For AlBN2 (Pmm2), I need the pressure that brings the volume per atom to 9.442 Å³, within 0.070 Å³. The runs use rev-vdW-DF2 in VASP. I have no settings other than 0, 2, 4, 6 and 8 GPa to work with.

At 0 GPa the result is 10.809 Å³.

The value so far is too high. Since pressure lowers the volume per atom, I moved to 2 GPa, which gave 10.285 Å³.

From a straight line through the last two runs: about 5.2 GPa. Next run at 6 GPa, the closest I can use. Result: 9.639 Å³.

The last two points, joined by a straight line, put the target near 7.2 GPa. Closest available: 8 GPa. It gives 9.406 Å³.

That meets the target of 9.442 Å³, and I end the search.